**Crystals of space group Cmm2: locating a crystal by its formation energy**

Among 8 crystals of space group Cmm2, I searched for a formation energy of -1.89 eV/atom within 0.10 eV/atom, running PBEsol in the unnamed plane-wave code for one candidate at a time. Known mean nearest-neighbour distances from earlier calculations, per candidate:

| candidate | mean nearest-neighbour distance (Å) |
|---|---|
| WSiGe2O8 | 1.85 |
| W2Se3O3 | 2.02 |
| Ba3Ti2SnO9 | 2.10 |
| TiNb2VO8 | 1.97 |
| AlGa3Sb2As2 | 2.52 |
| NaYAg5Ir5 | 2.64 |
| NaYCu5Ir5 | 2.53 |
| NaYAu5Ir5 | 2.66 |

Earlier results for crystals of space group Cmm2 show that those with a larger mean nearest-neighbour distance mostly have a higher formation energy. That guides the choice here.

First candidate: NaYCu5Ir5, with a formation energy of 0.02 eV/atom. That is above target. Next is W2Se3O3, with a smaller mean nearest-neighbour distance of 2.02 Å. Result: -0.95 eV/atom. Too high. Moving to a smaller mean nearest-neighbour distance, I ran WSiGe2O8 (mean nearest-neighbour distance 1.85 Å) and got -1.93 eV/atom. This crystal meets the target within the tolerance. Total: three runs.